## Adjustment of the lattice parameter a of VCo2Sn (Heusler) through the share of Co replaced by Ni

The share of Co replaced by Ni at which the lattice parameter a of VCo2Sn (Heusler) reaches 6.0500 Å, within 0.0030 Å, is determined from calculations with MACE-MPA-0 in MACE. The settings accessible to the calculations are restricted to 0, 62.5, 75 and 100 %.

A first run at 0 % gives 5.9909 Å.

A value that was too low was obtained at the extreme setting used first, so that only one side of the range was left to be searched. The calculation with 62.5 % gave 6.0373 Å.

Assuming a linear dependence between the last two points, the target would be reached at about 80 %. At 75 %, the nearest setting available, 6.0392 Å is obtained.

The target has not yet been reached in the direction taken, and the search is continued at 100 %, where 6.0482 Å is obtained.

This is within the tolerance of the target, 6.0500 Å, and the search was ended after four runs.